Take YZrS2 (R-3m). Which pressure gives it a Fermi velocity of 7.54 ×10⁵ m/s, to within 0.04 ×10⁵ m/s? We'll find out by running LDA in SIESTA 5.4.2. The structures weren't relaxed with the same method. That was done beforehand with PBE. Runs are possible at 0, 3, 6, 9 and 12 GPa. That's the full list.

Start with 0 GPa. It comes out at 7.30 ×10⁵ m/s. Too low at the extreme setting. So we can drop that end and look only the other way. 6 GPa is next. The result is 7.73 ×10⁵ m/s. The straight line through the last two results reaches the target near 3.3 GPa. So next is 3 GPa, the closest we have. That gives 7.53 ×10⁵ m/s. Close enough to 7.54 ×10⁵ m/s. We can stop.